### Selecting among crystals that contain indium by shear modulus

Calculations with MACE-MPA-0 in MACE are used to search 11 crystals that contain indium for one with a shear modulus of 34.63 GPa, within 3.00 GPa. Only one candidate is calculated at a time.

The table below lists the mean nearest-neighbour distance of the candidates, taken from earlier calculations.

\begin{tabular}{lrr}
\hline
candidate & structure & mean nearest-neighbour distance (Å) \\
\hline
In5As2P3 & I-4m2 & 2.61 \\
Al5InAs2P4 & Cm & 2.41 \\
AlIn3SbAs2P & Pm & 2.56 \\
Al2GaIn3Sb3As3 & Pmm2 & 2.61 \\
GaInNi2Cu2 & P-6m2 & 2.48 \\
InCuAg2 & P3m1 & 2.78 \\
Y2ScInN4 & Cm & 2.32 \\
GaInBiP & P3m1 & 2.63 \\
Sc8AlInN10 & P-1 & 2.20 \\
InCu6Sn & P4/mmm & 2.73 \\
InPd2Sb & Pmma & 2.76 \\
\hline
\end{tabular}

For crystals that contain indium, earlier results indicate that the shear modulus is mostly lower where the mean nearest-neighbour distance is larger. This trend is used in choosing the next candidate. The first candidate is Y2ScInN4, and its shear modulus is found to be 99.74 GPa. Since the result exceeds the target, the next candidate should have a larger mean nearest-neighbour distance. GaInBiP is chosen (2.63 Å), and 10.79 GPa is obtained. If the last two results are joined by a straight line, the target corresponds to a mean nearest-neighbour distance of roughly 2.55 Å. Among those not yet calculated, AlIn3SbAs2P (2.56 Å) is nearest, and the result is 23.23 GPa. From a linear estimate based on the last two results, the target should be met at a mean nearest-neighbour distance near 2.50 Å. The closest candidate left is GaInNi2Cu2, with 2.48 Å, for which 36.53 GPa is obtained. This crystal is therefore the one sought, and the search is ended.